### Selecting crystals of space group P-3m1 by band gap

For 11 crystals of space group P-3m1, the question is which one has a band gap of 1.1 eV within 0.1 eV. Runs use G0W0@PBE with VASP, one crystal at a time. The geometries were relaxed with rev-vdW-DF2 prior to these calculations. The candidates and their mean atomic masses, known in advance:

<table>
<tr><th>candidate</th><th>mean atomic mass (u)</th></tr>
<tr><td>MgIn2H8</td><td>24</td></tr>
<tr><td>Pb2Bi2Se5</td><td>136</td></tr>
<tr><td>Sn2As2Te4S</td><td>103</td></tr>
<tr><td>Sc2Ge2O5</td><td>35</td></tr>
<tr><td>Cd3H4O5</td><td>35</td></tr>
<tr><td>In2Ge2O5</td><td>51</td></tr>
<tr><td>PtSn2Se2S4</td><td>80</td></tr>
<tr><td>GeBi4Te7</td><td>150</td></tr>
<tr><td>Y2Ge2O5</td><td>45</td></tr>
<tr><td>Zn3H4O5</td><td>23</td></tr>
<tr><td>Sc2Ge2Se5</td><td>70</td></tr>
</table>

Among crystals of space group P-3m1, a higher mean atomic mass has mostly gone with a smaller band gap in earlier results. The choice of the next candidate relies on this, within crystals of space group P-3m1 only.

Starting with Cd3H4O5, the calculated band gap is 1.9 eV. Too high: the search moves to a higher mean atomic mass, choosing In2Ge2O5 (51 u). The result is 0.6 eV. A straight line through the last two results puts the target at a mean atomic mass of about 45 u. Y2Ge2O5 comes nearest among those left (45 u) and gives 1.0 eV. This crystal is the one sought, and the search ends after three runs.